For TiO2 (P6_3/mmc), the formation energy is to be brought to -2.549 eV/atom, within 0.090 eV/atom, by varying the share of Ti replaced by Sn. Calculations with PBEsol in Quantum ESPRESSO supply the values. No setting other than 0, 25, 50, 75 and 100 % is available for a run.

The search begins at 100 %, which gives -1.221 eV/atom. A value too high at the extreme setting leaves settings on one side only. Of these, 50 % comes next. Its result is -2.168 eV/atom.

A straight line through the last two runs reaches the target at about 30 %. The nearest available setting is 25 %, which gives -2.600 eV/atom. With the target at -2.549 eV/atom, the result falls within the tolerance. The search therefore stops.